I want to find which of the 12 crystals that contain tungsten reaches a shear modulus of 114 GPa, within 2 GPa. To answer this I calculate one candidate at a time with PET-OMAD-S in UPET 0.3.1. I collected the formation energy of the candidates from earlier calculations in the following table.

```
candidate	formation energy (eV/atom)
TaNbW12 (Cmmm)	-0.016
TaWMoN3 (P-6m2)	-0.734
TaNbWC3 (I4mm)	-0.369
Ta3WC4 (Pm-3m)	-0.456
AlW3 (Pm-3n)	-0.035
W5MoN6 (Imm2)	-0.339
TaNbWP3 (Cm)	-0.877
VWSi4 (C2/m)	-0.500
TaW3Si8 (Cmmm)	-0.451
W3Mo4 (R3m)	-0.003
NbW3 (Fm-3m)	-0.041
TaW4CN4 (P-6m2)	-0.528
```

Earlier results for crystals that contain tungsten show that those with a higher formation energy mostly have a lower shear modulus. This relation guides the choice among the candidates. First run: TaW4CN4, giving 160 GPa. Since the result is above the target, I picked a crystal with a higher formation energy: W3Mo4, at -0.003 eV/atom. It gives 104 GPa. A straight line through the last two results puts the target at a formation energy of about -0.097 eV/atom. Of the remaining candidates, NbW3 comes nearest (-0.041 eV/atom), and it gives 98 GPa. Contrary to the rule, NbW3 ends up further from the target. Formation energy does not decide everything, and the search goes on. Since the result is below the target, I picked a crystal with a lower formation energy: W5MoN6, at -0.339 eV/atom. It gives 116 GPa. That is within tolerance of the target, so this is the crystal the search was for.